This entry searches 8 crystals that contain iron for one with a volume per atom of 10.7 Å³, within 0.2 Å³. Candidates are calculated one by one with PET-OMat-S in UPET. The mean atomic mass of each candidate is already known:

| candidate | structure | mean atomic mass (u) |
|---|---|---|
| NaFeO2 | C2/m | 27.71 |
| Fe3Ag | Cu3Au type | 68.85 |
| LuFeNiB2C | I-4m2 | 53.86 |
| Ta2FeRuPb4O12 | I4/mmm | 76.98 |
| LaFeGe3 | I4mm | 82.53 |
| FeCo6Pd | Pmm2 | 64.48 |
| CrInFeCu | P4mm | 71.55 |
| Fe6CoNi | P4/mmm | 56.59 |

Trend for crystals that contain iron: higher mean atomic mass, mostly larger volume per atom. Used to guide the search. FeCo6Pd is calculated first. It gives 11.4 Å³. The result is above the target. Fe6CoNi has a lower mean atomic mass (56.59 u) and is tried next. It gives 11.5 Å³. The rule of thumb fails for Fe6CoNi. Its result lies further from the target. Other things than the mean atomic mass matter too. Search continues. With the result above the target, LuFeNiB2C is selected next for its lower mean atomic mass of 53.86 u. This yields 10.7 Å³. This is the crystal searched for. The search ends.